I sought the biaxial strain in the (0001) plane at which the maximum zone-centre phonon frequency without LO shift of MgCdTeS (P3m1) reaches 351 cm⁻¹ within 1 cm⁻¹, using PBE+D3(BJ) calculations in SIESTA 5.4.2. Calculations can be carried out only at the following settings: 0, +1, +2 and +3 %.

The initial calculation at 0 % resulted in 358 cm⁻¹.

Starting from an extreme setting gave a value that was too high. With every remaining setting on one side, +2 % was tried next, and the result was 351 cm⁻¹.

This is close enough to 351 cm⁻¹ to fall within the tolerance, so no further runs were needed.